Target: a net spin moment per atom of 1.3 μB within 0.1 μB. Candidates: 9 crystals that contain manganese. Calculations: r2SCAN, VASP 6.6.1, one at a time. Structures: relaxed with PBEsol before these calculations.

Density of states near the Fermi level of the candidates, from earlier calculations:

| candidate | structure | DOS within 0.2 eV of the Fermi level (states/eV per atom) |
|---|---|---|
| LuMn2Sb2 | P-3m1 | 0.5 |
| MnFePb4 | I422 | 0.5 |
| MnInFeCo | F-43m | 1.0 |
| ScMn2AlAs | I4mm | 0.5 |
| LaMn2Ag3 | P6/mmm | 0.6 |
| SmMn2AlAs | I4mm | 1.4 |
| LaMnAg2 | P4/mmm | 0.6 |
| MnNiPdPt | Pmmm | 0.6 |
| Mn3Fe4 | R-3m | 0.9 |

Trend for crystals that contain manganese from earlier results: higher density of states near the Fermi level, mostly larger net spin moment per atom. The candidates are chosen accordingly.

For Mn3Fe4, the first candidate, the net spin moment per atom is 1.8 μB.

Too high. Next candidate, lower in density of states near the Fermi level: LaMn2Ag3 (0.6 states/eV per atom), with 1.3 μB.

1.3 μB for LaMn2Ag3 is within the tolerance. Search finished after two runs.